**Finding the number of layers that gives GaSe (P-6m2) a chosen minimum direct gap**

At what number of layers does the minimum direct gap of GaSe (P-6m2) reach 2.98 eV, within 0.06 eV? We answer this with calculations using HSE06@PBE in GPAW. These calculations start from structures that had already been relaxed with PBE+D3(BJ). Only the following settings are available for runs: 1, 2, 3 and 4 layers.

The first run, at 2 layers, gives 2.25 eV. Too low, but a single point says nothing about the slope. We therefore run at 1 layer, which gives 2.94 eV. We have reached the target of 2.98 eV within the tolerance, which ends the search.